Using VASP 6.6.1 at the PBEsol level, we search for the biaxial strain in the (0001) plane at which VAl (WC type) attains a mean nearest-neighbour distance of 2.7054 Å, to within 0.0004 Å. The settings considered here are limited to 0, +1.5, +3 and +4.5 %.

The search begins at +3 %, where the value is 2.7022 Å. The present value is too low. Because stretching a crystal usually moves its atoms apart, the appropriate next setting is +4.5 %, and this yields 2.7051 Å. This value meets the target within the tolerance, and no further calculations are required.